Goal: find, among 10 crystals that contain nitrogen, a crystal whose density is 3.4 g/cm³ within 0.2 g/cm³. Calculations use r2SCAN in VASP, one candidate at a time. Already available for every candidate is the mean atomic mass, listed here.

| candidate | mean atomic mass (u) |
|---|---|
| BiN3 (Fm-3m) | 63 |
| W2N3 (Cm) | 82 |
| Al3InN4 (Pmm2) | 31 |
| Al4Sb3N (Pm) | 61 |
| Si3N4 (I-43d) | 20 |
| In2AsN (P3m1) | 80 |
| Al4SbN3 (Pm) | 34 |
| AlN (CsCl type) | 20 |
| GaN (P6_3mc) | 42 |
| ZrTiN2 (R-3m) | 42 |

Guiding the choice: in earlier results for crystals that contain nitrogen, those with a higher mean atomic mass mostly had a higher density. Starting with BiN3, the result is 9.3 g/cm³. With the value too high, Si3N4 comes next for its lower mean atomic mass of 20 u, and it gives 3.5 g/cm³. Found it. This crystal meets the tolerance after two runs.